**Tuning the electron affinity of MgO (wurtzite) by thickness of a film with (11-20) faces**

The question was at which thickness of a film with (11-20) faces the electron affinity of MgO (wurtzite) reaches 2.01 eV, within 0.01 eV. We answered it with r2SCAN calculations in the unnamed code. Calculations could be set up at 6.6, 9.9, 13.2 and 16.5 Å and at no other settings.

At 9.9 Å, the first calculation gave 2.08 eV. Too high. With only one point the direction was unclear, so we ran a second calculation at 6.6 Å, which gave 2.16 eV.

Wrong direction. We switched to the other side with a run at 13.2 Å, which gave 2.04 eV. The direction was right, but the step fell short. We went further, to 16.5 Å, and got 2.01 eV. It lay within the tolerance, and the search stopped there.